**Which of the crystals that contain titanium has the wanted formation energy?**

Among 15 crystals that contain titanium, we look for one with a formation energy of -1.0262 eV/atom, within 0.0800 eV/atom. We calculate candidates one by one with PET-MAD-S 1.6 in UPET.

The table lists the mean atomic mass of each candidate, which we already know.

<table>
<tr><th>candidate</th><th>mean atomic mass (u)</th></tr>
<tr><td>ZrTiSi4 (Pmmn)</td><td>41.9</td></tr>
<tr><td>Zr2HfTiN4 (Pmm2)</td><td>58.1</td></tr>
<tr><td>HfTi7Si8 (Pm)</td><td>46.1</td></tr>
<tr><td>TiAl2Ag (P3m1)</td><td>52.4</td></tr>
<tr><td>ZrTi2Sn2Pb2 (Fmmm)</td><td>119.8</td></tr>
<tr><td>Ti2GeC (P6_3/mmc)</td><td>45.1</td></tr>
<tr><td>Ti4V3MoN4 (Pmm2)</td><td>41.4</td></tr>
<tr><td>Ti3W3Sb2 (R32)</td><td>117.3</td></tr>
<tr><td>TiVSiGe (Pm)</td><td>49.9</td></tr>
<tr><td>Ti2VGe6 (C222)</td><td>64.7</td></tr>
<tr><td>TiW7 (P-4m2)</td><td>166.8</td></tr>
<tr><td>TiTaAl6 (P-6m2)</td><td>48.8</td></tr>
<tr><td>ZrTiN2 (C2/m)</td><td>41.8</td></tr>
<tr><td>Zr2TiC3 (P-3m1)</td><td>44.4</td></tr>
<tr><td>HfTi3N4 (P-6m2)</td><td>47.3</td></tr>
</table>

For crystals that contain titanium, earlier results link a higher mean atomic mass to a higher formation energy in most cases. We let this steer the search. Our first choice, ZrTi2Sn2Pb2, yields -0.0136 eV/atom. We need a lower value, so we choose Ti2VGe6, with a lower mean atomic mass of 64.7 u. Its result is -0.2985 eV/atom. That is too high, so we turn to a crystal with a lower mean atomic mass: Ti4V3MoN4, with 41.4 u. It gives -1.1759 eV/atom. The last two results, on a straight line, place the target at a mean atomic mass near 45.4 u. Ti2GeC lies closest with 45.1 u and gives -0.9227 eV/atom. Since the value lies above the target, we move to a lower mean atomic mass and take ZrTiN2, at 41.8 u. It yields -1.9326 eV/atom. Too low. A higher mean atomic mass should help, so we try Zr2TiC3 (44.4 u) and get -1.0071 eV/atom. This crystal meets the requirement, and we end the search.